Task: find the strain along [11-20] under uniaxial stress at which the transverse strain of SiGe (wurtzite) reaches 0.53 %, within 0.05 %. Each trial is a PET-OMAD-S calculation in UPET. Runs can only be set up at the following settings: -2.4, -1.2, +1.2 and +2.4 %.

The search begins at +1.2 %, which gives -0.27 %. So far the result is too low, and it is known that a crystal that is stretched in one direction usually shrinks across it. The search therefore continues with -2.4 % and obtains 0.52 %. With this, the result is within the tolerance and we stop after two runs.